This section looks for a crystal among 13 crystals that contain silicon whose minimum optical phonon frequency is 138 cm⁻¹, within 3 cm⁻¹. Candidates are calculated one after another with PET-OMat-S in UPET 0.3.1. Listed below is the bulk modulus of the candidates, as found in earlier calculations.

```
candidate,structure,bulk modulus (GPa)
Ni3RuSi4,Pm,179
Si5Ge3,Pmm2,74
CaMgSi2Ge2,R3m,55
Cd2SiGeO6,R-3,197
FeNiSi4,P4/mmm,144
TiCoNiSi2,I-4m2,168
AlCuSiSe4,I-4,41
Ba2CaSi6,P-3m1,53
Na2Al2SiSb,P4mm,29
Ni2Pt2Si3Ge,P4mm,154
BaScSiH,P-6m2,45
W2Si3Ge,P2/m,201
Na2Al2SiPb,P4mm,31
```

Earlier results for crystals that contain silicon show that those with a higher bulk modulus mostly have a higher minimum optical phonon frequency. This guides the choice of candidates.

First in line is Na2Al2SiPb, with a minimum optical phonon frequency of 64 cm⁻¹.

With the result too low, Ni3RuSi4 follows, having a higher bulk modulus of 179 GPa. It gives 138 cm⁻¹.

The search ends here, since this crystal meets the target of 138 cm⁻¹.